The aim of this series of runs is to find the biaxial strain in the (001) plane at which the volume per atom of Ba2TiPbO6 (Amm2) reaches 14.2 Å³, within 0.1 Å³. Each run is an LDA+U calculation in the unnamed code. The settings available for runs are -1.5, 0, +1.5 and +3 %, and each run uses exactly one of them.

The search begins at 0 %, where the result is 13.9 Å³. The result up to here was too low. Given that stretching a crystal usually gives it more volume, the appropriate next setting was +1.5 %, and it gave 14.2 Å³. The result falls within the tolerance around the target 14.2 Å³, which ended the search after two runs.